At which strain along [111] under uniaxial stress does the transverse strain of BP (zinc blende) come to −0.22 %, within 0.02 %? We answered this with PBEsol calculations in Quantum ESPRESSO. Only -2.4, -1.2, +1.2 and +2.4 % are available as settings for the runs.

At −1.2 %, the result is 0.12 %. It is known that a crystal that is stretched in one direction usually shrinks across it. The result so far was too high, so the next setting was +2.4 %. This gave −0.21 %. This meets the target within the tolerance. The search required two runs.